Which of these 11 crystals that contain gallium has a band gap of 0.4 eV, within 0.1 eV? The band gap is calculated with PBE in VASP 6.6.1, one candidate at a time. Here are the candidates together with their formation energy, as found in earlier calculations.

| candidate | structure | formation energy (eV/atom) |
|---|---|---|
| Ga2SiO5 | Pnma | −2.178 |
| Na2AlGaO4 | P-3m1 | −1.873 |
| YAlGa3In3N8 | Pm | −0.410 |
| YSc9Ga2N12 | C2/m | −1.523 |
| AlGa2In3N6 | P31m | −0.254 |
| LuGaO3 | R3c | −2.622 |
| GaIn10Ge | C2 | 0.056 |
| GaSe | NiAs type | −0.351 |
| Sc2GaBN4 | Aem2 | −1.085 |
| MgGa2P2 | R-3m | −0.388 |
| Al2Ga2P3N | Fmm2 | −0.522 |

Among crystals that contain gallium, a higher formation energy has mostly gone with a smaller band gap in earlier results. That is a useful guide for picking the next candidate.

The first candidate is LuGaO3, and its band gap comes out as 3.0 eV. That is above the target. Next comes Al2Ga2P3N, with a higher formation energy of −0.522 eV/atom, and it gives 1.1 eV. Too high. Moving to a higher formation energy, the next choice is GaIn10Ge (0.056 eV/atom), which yields 0.0 eV. A straight line through the last two results puts the target at a formation energy of about −0.154 eV/atom. Of the candidates left, AlGa2In3N6 comes nearest, at −0.254 eV/atom, and gives 0.5 eV. This crystal is within the tolerance, and the search is complete.